At which biaxial strain in the (0001) plane the volume per atom of WSe2 (P6_3/mmc) comes to 20.32 Å³, within 0.06 Å³, is settled here by calculations with r2SCAN+rVV10 in VASP 6.6.1. Within this work, runs are possible at -2, -1, 0, +1 and +2 % and at no other settings.

First, 0 % is tried, giving 20.68 Å³.

It is known that stretching a crystal usually gives it more volume. With the present value too high, the next run therefore uses -1 %, which yields 20.35 Å³.

Since this result is close enough to the target of 20.32 Å³, the search ends.